Runs with r2SCAN in the unnamed plane-wave code determine the biaxial strain in the (010) plane at which Hf2Ti5NbSi8 (Pmm2) has an in-plane stress of -4.4 GPa, within 0.4 GPa. Runs are possible at -2.4, -1.2, +1.2 and +2.4 % only.

The first run, at -1.2 %, gives -2.1 GPa. The value so far is too high. Since more stretching needs more tensile stress, the search moves to -2.4 %, which gives -4.3 GPa. This meets the target: -2.4 % gives -4.3 GPa, after two runs.